### Setting the electronic permittivity of Si3SnO8 (Immm) by biaxial strain in the (010) plane

We looked for the biaxial strain in the (010) plane that brings the electronic permittivity of Si3SnO8 (Immm) to 3.799 (tolerance 0.010), calculating with PBEsol in VASP 6.6.1. We can carry out calculations at -3, -1.5, 0, +1.5 and +3 %, and at no other settings.

A first calculation at −1.5 % yields 3.664. This falls short of the target. To find the direction, a second run at +1.5 % was needed, and it gives 3.805. That falls within the tolerance, which ends the search after two runs.